Tuning the density of Mg3AsP (Cmme) through the biaxial strain in the (100) plane

We want the density of Mg3AsP (Cmme) to equal 2.71 g/cm³, within 0.01 g/cm³. The setting we vary is the biaxial strain in the (100) plane. Each run is a PBEsol calculation in SIESTA. Keep in mind that only a few settings are available. They are -3, -2, -1 and 0 %.

First we try −1 %. We obtain 2.64 g/cm³. The current value is too low. Here the physics helps, since stretching a crystal usually lowers its density. The next setting is therefore −3 %. It gives 2.71 g/cm³. This result is within the tolerance. No more runs are needed.